**Share of Zr replaced by Hf required for a given lattice parameter a in Zr2CN (C2/m)**

The share of Zr replaced by Hf at which Zr2CN (C2/m) attains a lattice parameter a of 12.3144 Å, within 0.0090 Å, is sought through calculations with MACE-MPA-0 in MACE. The computed data cover only the settings 0, 33.3, 66.7, 83.3 and 100 %.

Run one, at 33.3 %, gives 12.3905 Å.

To learn which way lowers the value, which is too high, a second run at 66.7 % follows, with 12.3161 Å. The result matches the target of 12.3144 Å within the tolerance, so the search ends after two runs.